Searching crystals of space group P4/mmm that contain mercury for a chosen volume per atom

We look for a crystal among 13 crystals of space group P4/mmm that contain mercury with a volume per atom of 17.60 Å³, to within 0.30 Å³. Each candidate is calculated separately, using MACE-MPA-0 in MACE 0.3.16. We already have the mean atomic mass for all candidates, as listed here.

```
candidate   mean atomic mass (u)
MnCuHg2                   129.92
LuMnHg2                   157.77
HgPb3Te2S2                142.69
BaCaHg2O4                  80.32
Nd2HgSiO6                  61.31
Mg2ZnHgO4                  47.32
LiHgO                      74.51
Ba2ZnHgO4                  75.58
HgPt                      197.84
NiHg                      129.64
CuHgPb2O4                  92.82
La2HgSnO6                  69.31
Li2MgHg                    59.69
```

The search is guided by a trend seen in earlier results for crystals of space group P4/mmm that contain mercury. Those with a higher mean atomic mass mostly also have a larger volume per atom.

We start with BaCaHg2O4, which gives 17.05 Å³.

The target lies above this result, so the search continues with CuHgPb2O4, which has a higher mean atomic mass of 92.82 u. It yields 17.07 Å³.

Since the value is too low, we pick NiHg, whose mean atomic mass is higher at 129.64 u. The calculation gives 15.74 Å³.

Here the rule of thumb fails: the result for NiHg lies further from the target. The mean atomic mass is only part of the picture, and the search continues. Since the value is too low, we pick LuMnHg2, whose mean atomic mass is higher at 157.77 u. The calculation gives 21.21 Å³.

Drawing a straight line through the last two results, we expect the target near a mean atomic mass of 139.21 u. The closest remaining candidate is HgPb3Te2S2 at 142.69 u, which gives 30.95 Å³.

The result for HgPb3Te2S2 does not follow the rule of thumb and moves away from the target. We keep in mind that the mean atomic mass is not the only factor and go on. Since the value is too high, we pick MnCuHg2, whose mean atomic mass is lower at 129.92 u. The calculation gives 17.66 Å³.

Since this matches 17.60 Å³ within the tolerance, the search ends with this crystal.